A maximum zone-centre phonon frequency without LO shift of 935.42 cm⁻¹, within 30.00 cm⁻¹, is sought among 8 crystals of two elements. Candidates are calculated one after another with SevenNet-0+D3(BJ) in SevenNet.

For all candidates, the mean atomic mass is known in advance. The values are as follows.

<table>
<tr><th>candidate</th><th>mean atomic mass (u)</th></tr>
<tr><td>InTe (P-6m2)</td><td>121.21</td></tr>
<tr><td>H4C5 (P2_1/c)</td><td>7.12</td></tr>
<tr><td>SrO (rock salt)</td><td>51.81</td></tr>
<tr><td>GaSe (R3m)</td><td>74.35</td></tr>
<tr><td>MoO2 (R3m)</td><td>42.65</td></tr>
<tr><td>HfO2 (I4_1/amd)</td><td>70.16</td></tr>
<tr><td>SrH2 (fluorite)</td><td>29.88</td></tr>
<tr><td>Zr3N4 (I-43d)</td><td>47.10</td></tr>
</table>

For crystals of two elements, earlier results link a higher mean atomic mass with a lower maximum zone-centre phonon frequency without LO shift in most cases. The choice of the next candidate followed this rule.

The search begins with Zr3N4, which gives 727.70 cm⁻¹. The result is below the target. So the next candidate has a lower mean atomic mass: MoO2, at 42.65 u. It gives 780.16 cm⁻¹. This is too low. A crystal with a lower mean atomic mass is next. This is SrH2, with a mean atomic mass of 29.88 u. It gives 917.33 cm⁻¹. This crystal is therefore the one sought.